### Tuning the density of Li2TaNbO6 (C2) by biaxial strain in the (100) plane

Target: density of Li2TaNbO6 (C2) equal to 5.23 g/cm³, tolerance 0.02 g/cm³. Variable: biaxial strain in the (100) plane. Method: r2SCAN. Program: VASP. Runs are available only at the following settings: -1, 0, +1 and +2 %.

The initial calculation at 0 % yields 5.33 g/cm³. The current result is too high. It is known that stretching a crystal usually lowers its density. Accordingly, +2 % is chosen next. Result: 5.12 g/cm³. Assuming a linear dependence between the last two runs gives +1.0 %. The closest setting available, +1 %, yields 5.22 g/cm³. This meets the target within the tolerance, which concludes the search.